Among 14 crystals of space group P2_1/m, a mean nearest-neighbour distance of 2.08 Å, within 0.05 Å, is sought. Each candidate is calculated in turn with rev-vdW-DF2 in Quantum ESPRESSO 7.5.

The candidates and their known mean atomic mass are as follows.

```
candidate	mean atomic mass (u)
Ge4Te2SeS	82.1
Ge2TeSe	88.0
GeBiSbTe4	130.5
Pb3TeO6	84.5
PbCSNCl	60.1
TlGeF3	66.8
AgCSN	41.5
Ge4TeSe3	81.9
Sn2SeS	87.1
MoO3	36.0
Mo2Te3Se	108.9
SrSnO2	59.6
Sn2TeSe	111.0
H6C6Br3N	20.7
```

Within crystals of space group P2_1/m, earlier results show mean atomic mass and mean nearest-neighbour distance mostly rising together, a higher mean atomic mass with a larger mean nearest-neighbour distance. This guides the search.

First candidate: PbCSNCl. Its mean nearest-neighbour distance comes out as 1.93 Å.

The value falls short of the target, so the next candidate has a higher mean atomic mass. Ge4TeSe3, at 81.9 u, gives 2.59 Å.

Drawing a straight line through the two most recent results points to a mean atomic mass of roughly 65.1 u. Among the candidates left, TlGeF3 lies closest, at 66.8 u, and its calculation returned 2.07 Å.

This meets the target within the tolerance, so the search ends here with this crystal.